For Mg2PBr (P-6m2), which share of P replaced by As gives a lattice parameter a of 4.6631 Å within 0.0040 Å? Calculations with PET-OMAD-S in UPET 0.3.1 answer this. We can run at 0, 33.3, 66.7 and 100 % and at no other setting.

First run, at 0 %: 4.5716 Å. The first run used a setting at the end of the range. Its result was too low. Only settings on one side remain. The next run uses 33.3 %. It gives 4.5999 Å. The step was too small. Going further, to 66.7 %, gives 4.6298 Å. Right direction, too small a step. We go on to 100 %. Result: 4.6604 Å. The result is close enough to 4.6631 Å. The search ends here, after four runs.